# Finding the strain along [111] under uniaxial stress that gives HgTe (zinc blende) its wanted volume per atom

For HgTe (zinc blende), we search for the strain along [111] under uniaxial stress that brings the volume per atom to 34.62 Å³, within 0.03 Å³. Each run uses SG4 in VASP. The available runs use -1, 0, +1 and +2 %, and nothing lies in between.

At 0 %, the first calculation yields 34.56 Å³. At this point the value is too low. The next run uses +1 %, because stretching a crystal usually gives it more volume, and it gives 34.71 Å³. The target of 34.62 Å³ lies between the results for 0 % and +1 %, two neighbouring settings, but neither result falls within the tolerance. The closest is 0 %, with 34.56 Å³. A straight line between the two results reaches the target at about +0.4 %.